For CoNi3Pt2 (Cm), the biaxial strain in the (100) plane is sought at which the density equals 14.37 g/cm³, within 0.01 g/cm³. Calculations with EAM, carried out in LAMMPS 22 Jul 2025, provide the answer. Only the settings 0, +0.8, +1.6 and +2.4 % are accessible to calculation.

A first calculation at 0 % yields 14.50 g/cm³. The next run uses +1.6 % and gives 14.41 g/cm³. This setting was chosen because the value so far was too high, and stretching a crystal usually lowers its density. According to a straight line through the last two points, the target lies at about +2.31 %. Of the available settings, +2.4 % is nearest. It yields 14.37 g/cm³. This result agrees with the target of 14.37 g/cm³ within the tolerance, and the search ends after three runs.